**Finding a suitable formation energy among crystals of space group Fm-3m**

The task was to find which of 14 crystals of space group Fm-3m had a formation energy of −2.93 eV/atom, within 0.10 eV/atom. The formation energy was calculated with r2SCAN+rVV10 in the unnamed code for one candidate at a time.

Earlier calculations had given the volume per atom for each candidate, as shown in the following table.

<table>
<tr><th>candidate</th><th>volume per atom (Å³)</th></tr>
<tr><td>TiCoF6</td><td>14.3</td></tr>
<tr><td>Sr2ZrTiO6</td><td>12.9</td></tr>
<tr><td>Cu7Rh</td><td>11.7</td></tr>
<tr><td>HfCoF6</td><td>16.0</td></tr>
<tr><td>SrGeF6</td><td>18.4</td></tr>
<tr><td>Fe7Ni</td><td>11.8</td></tr>
<tr><td>Ba2TaRuO6</td><td>13.2</td></tr>
<tr><td>K2TaNbO6</td><td>12.6</td></tr>
<tr><td>In2Co6CN</td><td>11.1</td></tr>
<tr><td>Ba2ZrPbO6</td><td>15.1</td></tr>
<tr><td>Ba2YNbO6</td><td>15.0</td></tr>
<tr><td>Fe7Co</td><td>11.8</td></tr>
<tr><td>ZrCoF6</td><td>16.2</td></tr>
<tr><td>Ba2LaTaO6</td><td>16.3</td></tr>
</table>

Since earlier results for crystals of space group Fm-3m mostly paired a larger volume per atom with a lower formation energy, this was used to decide which candidate to try.

I started with Ba2LaTaO6, which gave −3.41 eV/atom.

The value was too low. The next candidate therefore had a smaller volume per atom: HfCoF6, with 16.0 Å³, which gave −3.30 eV/atom.

Because the result was too low, the search turned to a smaller volume per atom. Ba2ZrPbO6, with a volume per atom of 15.1 Å³, gave −2.84 eV/atom.

This identified the crystal that had been sought, so no more candidates were checked.